# Finding the share of Pt replaced by Ni that gives PdPtSi (Amm2) a target density

The task is to find the share of Pt replaced by Ni that gives PdPtSi (Amm2) a density of 9.48 g/cm³, to within 0.30 g/cm³. The runs use PBEsol in VASP 6.6.1. Calculations are available only at the following settings: 0, 33.3, 66.7 and 100 %.

Starting at 0 %, the run gives 12.95 g/cm³. Starting at an extreme setting gave a value above the target. The remaining candidates therefore all lie on one side, and 33.3 % is tried next. The result is 11.61 g/cm³. Drawing a straight line through the last two results puts the target near 86 %. At the nearest setting, 100 %, the result is 8.53 g/cm³. The last two runs, joined by a straight line, point to about 79 %. The run at 66.7 %, the nearest setting, gives 10.04 g/cm³. The search ends without a match. Settings 66.7 % and 100 % are neighbours, and their results enclose the target of 9.48 g/cm³, yet both miss the tolerance. Closest is 66.7 % at 10.04 g/cm³. Linear interpolation places the target near 79 %.